A search over pressure for a given lattice parameter a in LiZnAuSn (F-43m)

For LiZnAuSn (F-43m), we look for the pressure that brings the lattice parameter a to 6.3749 Å, allowing a tolerance of 0.0070 Å. Each run is a calculation with PET-OMAD-S in UPET 0.3.1. It is worth stating the constraint explicitly: the only settings available for runs are 0, 1.5, 3, 4.5 and 6 GPa.

At 6 GPa, the starting point, the result is 6.3399 Å. The value so far is too low. Since pressure usually shortens the lattice parameters, the next setting should lie on the side this indicates, and so we take 3 GPa, which gives 6.4071 Å. A straight line through the last two runs reaches the target at about 4.4 GPa. The nearest available setting is 4.5 GPa, and it gives 6.3720 Å. This result is within the tolerance, so the search is finished.

The table below lists every run described above, in the order in which they were made.

| pressure (GPa) | a (Å) |
|---|---|
| 6 | 6.3399 |
| 3 | 6.4071 |
| 4.5 | 6.3720 |